# Search among crystals of space group R-3m for a specified mean nearest-neighbour distance

Which of 10 crystals of space group R-3m has a mean nearest-neighbour distance of 2.968 Å within 0.040 Å? To answer this, candidates were calculated one after another using PBE as implemented in VASP.

Known values of mean atomic mass for the candidates are collected in the table below.

| candidate | mean atomic mass (u) |
|---|---|
| EuPbTe2 | 154 |
| Zn2Ni3O5 | 39 |
| Mg2BiBr | 84 |
| TiW | 116 |
| Al2CS | 25 |
| SnPb6S7 | 113 |
| Hf3TaC4 | 96 |
| Al4NiRu | 45 |
| Sn2SbBr | 110 |
| Cu3Pt2 | 116 |

Earlier results for crystals of space group R-3m show that those with a higher mean atomic mass mostly have a larger mean nearest-neighbour distance, and this trend was used to guide the choice of candidates. Starting with Sn2SbBr, the calculated mean nearest-neighbour distance is 3.134 Å. As the result exceeds the target, we turned to Mg2BiBr, whose mean atomic mass is lower (84 u). The calculated value is 2.987 Å. Its value matches the target of 2.968 Å within the tolerance, so this is the crystal being looked for.